**Biaxial strain in the (001) plane required for a specified mean nearest-neighbour distance in Ba2SrHfTi2O9 (Cmmm)**

Target: a mean nearest-neighbour distance of 2.1366 Å for Ba2SrHfTi2O9 (Cmmm), tolerance 0.0020 Å. Variable: biaxial strain in the (001) plane. Calculations: r2SCAN in VASP 6.6.1. Runs are available only at the following settings: -2, -1, 0, +1 and +2 %.

The first run, at 0 %, gives 2.1482 Å. Stretching a crystal usually moves its atoms apart. With the value too high, this points to -2 % as the next setting. Result: 2.1244 Å. The last two runs, joined by a straight line, give an estimate of about -1.0 %. The next run is at -1 %, the nearest setting available, and gives 2.1368 Å. The target of 2.1366 Å is met within tolerance, and the search stops here.